Using r2SCAN+D3(BJ) in the unnamed plane-wave code, I searched for the pressure at which the calculated lattice parameter b of BiSbTe3 (P2/m) equals 4.306 Å to within 0.002 Å. Calculations can be carried out only at the following settings: 0, 0.5, 1 and 1.5 GPa.

I began at 0 GPa and obtained 4.332 Å.

It is known that pressure usually shortens the lattice parameters. As my value so far was too high, I moved to 1 GPa, where the calculation gave 4.306 Å. The result agrees with the target within the tolerance, and the search was complete after two runs.